At which biaxial strain in the (001) plane does OsO2 (rutile) have a mean nearest-neighbour distance of 1.9709 Å, within 0.0020 Å? This is determined with r2SCAN calculations in the unnamed plane-wave code. Only the following settings are available for runs: 0, +1, +2 and +3 %.

Run 1 is at 0 %: 1.9460 Å. Stretching a crystal usually moves its atoms apart. As the value is too low, +1 % is the next setting to try. It gives 1.9586 Å. The last two runs, joined by a straight line, meet the target at roughly +2.0 %. The next run is at +2 %: 1.9713 Å. With this result inside the tolerance, the search ends. It took three runs.